## Adjustment of pressure to reach the required volume per atom of Ta2SiGe (Pmmm)

Objective: find the pressure at which the volume per atom of Ta2SiGe (Pmmm) reaches 16.18 Å³, within 0.03 Å³. Method: PBE calculations in GPAW. The set of permitted settings is 0, 1.5, 3 and 6 GPa. Runs outside this set are not possible.

Starting at 0 GPa, the calculation gives 16.45 Å³. Value so far: too high. Known behaviour: pressure lowers the volume per atom. Next setting: 3 GPa, result 16.17 Å³. This satisfies the tolerance, so no further runs are needed. Total: two runs.